The aim here is to find the pressure at which RbV2SbO6 (I-42m) has a density of 6.07 g/cm³, to within 0.01 g/cm³. The runs were done with r2SCAN in VASP. Calculations are available only at the following settings: 0, 3, 6 and 9 GPa.

At 3 GPa, the starting point, the result is 5.99 g/cm³. The value so far is too low. Since pressure raises the density, the next setting to try is 9 GPa, which gives 6.16 g/cm³. A straight-line estimate through the last two runs lands at about 5.8 GPa. Since 6 GPa is the nearest available setting, that was run next, giving 6.08 g/cm³. That meets the target within the tolerance, which ends the search after three runs.